## Cu2HgGeS4 (I-42m): the biaxial strain in the (100) plane required for a prescribed volume per atom

For Cu2HgGeS4 (I-42m), we searched for the biaxial strain in the (100) plane yielding a volume per atom of 20.14 Å³ within 0.03 Å³, with each run calculated at the PET-OMat-S level in UPET 0.3.1. Runs can be carried out only at -2, -1, 0, +1 and +2 %, with no intermediate settings.

Starting at 0 %, we obtain 20.42 Å³. So far the value is too high. It is known that stretching a crystal usually gives it more volume, and the search therefore continues with −2 %, for which we obtain 20.12 Å³.

This value is within the tolerance, so the search ends after two runs. Interpolation between the runs places the setting for exactly 20.14 Å³ at roughly −1.87 %.